The isotropic strain is sought at which the volume per atom of AlN (zinc blende) comes to 10.59 Å³, to within 0.05 Å³. Runs use r2SCAN with the unnamed plane-wave code. The answer is limited to the computed settings, which are 0, +0.5, +1, +1.5, +2, +2.5 and +3 %.

Starting at +3 %, the run gives 11.40 Å³. The last result is too high. As a stretched lattice has more volume per atom, the next candidate is +1.5 %, whose run gives 10.91 Å³. A straight line through the last two runs reaches the target at about +0.52 %. The nearest available setting, +0.5 %, gives 10.59 Å³. With 10.59 Å³ at +0.5 %, the result is within tolerance, and the search ends after three runs.